For CdAg2Sn (P3m1), we look for the biaxial strain in the (10-10) plane that gives a volume per atom of 21.38 Å³ within 0.03 Å³. The volume per atom is calculated with PBE, using SIESTA. For this question, the set of allowed settings is fixed: -1.5, 0, +1.5 and +3 %.

The first run, at 0 %, gives 21.53 Å³.

The next run uses -1.5 % and gives 21.36 Å³. This choice follows from two facts: the value so far is too high, and stretching a crystal usually gives it more volume. This is within the tolerance, so the search ends.